At which pressure does the change in volume per atom of La2AlFeO6 (P4/mmm) reach -2.3 %, within 0.1 %? We answer this with calculations using MACE-MPA-0 in MACE. Runs are available at 1.5, 3, 4.5 and 6 GPa and at no other settings.

We start at 1.5 GPa and get -0.8 %.

The value from the first run, made at the end of the range, is too high. The remaining settings all lie on one side, so 3 GPa comes next. It yields -1.6 %.

Drawing a straight line through the last two results, we expect the target near 4.3 GPa. We run at 4.5 GPa, the closest setting we can use, and get -2.3 %.

This result is close enough to the target, so the search stops after three runs.